Using PET-OMAD-S in UPET 0.3.1, we look for the pressure that brings the density of Ti2AlN (P6_3/mmc) to 4.814 g/cm³, within 0.020 g/cm³. You may choose only among 0, 5, 10 and 15 GPa, since no other settings can be run.

We start at 0 GPa. This gives 4.414 g/cm³. We know that pressure raises the density. With the current value too low, this points to 5 GPa as the next setting, which gives 4.559 g/cm³. If we draw a straight line through the last two results, it meets the target at roughly 13.8 GPa. We use the closest setting, 15 GPa, and obtain 4.809 g/cm³. Since this is close enough to 4.814 g/cm³, the search is complete.